Which share of As replaced by P gives GaAs (zinc blende) a transverse speed of sound of 3.53 km/s, to within 0.03 km/s? PBE+D3 runs in SIESTA 5.4.2 settle this. The accessible settings are limited to 0, 25, 50, 75 and 100 %.

First run: 25 %, giving 3.04 km/s. Since the value is too low and the direction is not yet known, the next run is at 50 %. It gives 3.11 km/s.

The step helped but did not reach the target. A run further on, at 75 %, yields 3.39 km/s. Right direction, too short a step. Going further, to 100 %, gives 3.53 km/s. The target 3.53 km/s is met within the tolerance, and the search ends.